Finding the strain along [110] under uniaxial stress that gave Mg6SbPN2 (P4/mmm) a set volume per atom

The question was at which strain along [110] under uniaxial stress the volume per atom of Mg6SbPN2 (P4/mmm) came to 15.077 Å³, within 0.020 Å³. This was answered by PBEsol calculations in VASP. We could run the calculations at -3.6, -2.4, -1.2 and 0 %, and at no other settings.

Run 1 was made at 0 % and gave 15.318 Å³. So far the result was too high. It is known that stretching a crystal usually gives it more volume. On that basis -2.4 % was chosen next. It gave 15.086 Å³. That met the target within the tolerance. The search was closed after two runs.